### Search for a specified volume per atom among crystals of space group C2/m

Calculations with PET-MAD-S 1.6 in UPET are used to search 15 crystals of space group C2/m for a volume per atom of 13.01 Å³, within 0.60 Å³. One candidate is calculated at a time. The mean atomic masses of the candidates are known beforehand and are tabulated below.

| candidate | mean atomic mass (u) |
|---|---|
| TaNb3C4 | 63 |
| SiGeSn2 | 85 |
| HfTaMoC3 | 82 |
| Nb2CN | 53 |
| Sr2LaTaAs4 | 99 |
| CaAu2Sn2 | 134 |
| Hf3Ta2NbC6 | 89 |
| Sc3Ga2N5 | 34 |
| LiNbSe3 | 67 |
| NbW4 | 166 |
| Nb4CN3 | 53 |
| Hf3N4 | 84 |
| Al5InN6 | 28 |
| Ba2LaTaO6 | 69 |
| TaNO | 70 |

Among crystals of space group C2/m, a higher mean atomic mass has in earlier results mostly gone with a larger volume per atom. The choice of candidates is guided accordingly. The first candidate is Sr2LaTaAs4, whose volume per atom comes out as 26.33 Å³. To lower the result, the next crystal has a lower mean atomic mass: Al5InN6, at 28 u. Its calculation gives 9.01 Å³. To raise the result, the next crystal has a higher mean atomic mass: Nb2CN, at 53 u. Its calculation gives 11.20 Å³. A straight line through the last two results puts the target at a mean atomic mass of about 74 u. Of the remaining candidates, TaNO comes nearest (70 u), and it gives 13.42 Å³. This is the crystal that was sought, and the search ends.